For C (P6_3/mmc), the biaxial strain in the (0001) plane is to be found at which the density equals 2.04 g/cm³ within 0.01 g/cm³. To this end, a series of calculations is performed in SIESTA with vdW-DF. Runs were possible at 0, +1, +2 and +3 % only, and the discussion below is confined to these settings.

A first run is made at +1 %, yielding 2.09 g/cm³. At +3 %, the calculation gives 1.99 g/cm³. This setting was selected because the preceding value was too high and because stretching a crystal usually lowers its density. A linear estimate based on the last two runs places the target near +2.0 %. The closest setting that can be used is +2 %, and there the result is 2.04 g/cm³. As this value is within the tolerance of the target, the search is concluded, having required three runs in total.